Adjustment of strain along [0001] under uniaxial stress to a target mean nearest-neighbour distance in Si2GeSn (P3m1)

The target is a mean nearest-neighbour distance of 2.461 Å for Si2GeSn (P3m1), with a tolerance of 0.001 Å. The strain along [0001] under uniaxial stress is varied between runs, each calculated with LDA in VASP. At settings other than 0, +0.5, +1 and +1.5 %, no runs could be done.

The calculation at 0 % serves as a starting point and gives 2.450 Å. It is known that stretching a crystal usually moves its atoms apart. With the current value too low, the search therefore moves to +1 %, where the result is 2.457 Å. A straight line fitted through the two latest points meets the target near +1.57 %. The closest setting available, +1.5 %, yields 2.461 Å. The result therefore agrees with the target of 2.461 Å within the tolerance, and no further run is needed.

Each of the runs discussed above appears in the table below, in order of execution.

```json
[
  {"strain (%)": 0, "mean nearest-neighbour distance (Å)": 2.450},
  {"strain (%)": 1, "mean nearest-neighbour distance (Å)": 2.457},
  {"strain (%)": 1.5, "mean nearest-neighbour distance (Å)": 2.461}
]
```